### WO3 (Cmcm): volume per atom as a function of biaxial strain in the (010) plane

Calculations with vdW-DF-cx, performed in SIESTA 5.4.2, were used to establish at which biaxial strain in the (010) plane the volume per atom of WO3 (Cmcm) came to 14.31 Å³ within a tolerance of 0.02 Å³. Only the settings 0, +0.8, +1.6 and +2.4 % were accessible to the calculations.

Starting at 0 %, the calculation gave a value of 14.09 Å³. The current value was too low, and because stretching a crystal usually gives it more volume, the search turned to the side this implied. At +1.6 % the result was 14.32 Å³. The value was within the tolerance, so the search concluded after two runs.